**Searching among crystals that contain nickel for a given transverse speed of sound**

We search 10 crystals that contain nickel for a transverse speed of sound of 2.031 km/s, allowing a deviation of 0.030 km/s. The calculations, one candidate at a time, use EAM in LAMMPS 22 Jul 2025. The table below lists the volume per atom of every candidate, taken from earlier calculations.

```json
[
  {"candidate": "CoNiCu2", "structure": "I-4m2", "volume per atom (Å³)": 11.4},
  {"candidate": "Co2Ni2Ag", "structure": "R-3m", "volume per atom (Å³)": 12.4},
  {"candidate": "Fe2Co3Ni6Pt", "structure": "Pm", "volume per atom (Å³)": 11.2},
  {"candidate": "CoNi2PdPt", "structure": "Pm", "volume per atom (Å³)": 12.5},
  {"candidate": "Fe2NiPt", "structure": "Cmmm", "volume per atom (Å³)": 11.8},
  {"candidate": "NiPt2W", "structure": "P4/mmm", "volume per atom (Å³)": 14.5},
  {"candidate": "FeNi6Pt", "structure": "Fm-3m", "volume per atom (Å³)": 11.1},
  {"candidate": "CoNi2Pd", "structure": "P-6m2", "volume per atom (Å³)": 12.1},
  {"candidate": "Fe2Ni9Pt", "structure": "Cmmm", "volume per atom (Å³)": 11.1},
  {"candidate": "Fe2NiPt", "structure": "Pmm2", "volume per atom (Å³)": 11.7}
]
```

We can guide the search with a trend seen in earlier results for crystals that contain nickel: where the volume per atom is larger, the transverse speed of sound is mostly lower.

The first candidate is NiPt2W, and the calculation gives 1.585 km/s. Because the value is below the target, we look for a smaller volume per atom and take Co2Ni2Ag (12.4 Å³). Its result is 2.417 km/s. Since we are above the target, the next candidate should have a larger volume per atom. We choose CoNi2PdPt, whose volume per atom is 12.5 Å³, and get 2.126 km/s. No untried candidate has a volume per atom between 12.5 Å³ and 14.5 Å³, which is the range that the results so far and the guiding rule point to for the crystal we are after. The search for a crystal meeting the target of 2.031 km/s therefore finishes after three runs without a match, and the best result remains that of CoNi2PdPt, at 2.126 km/s.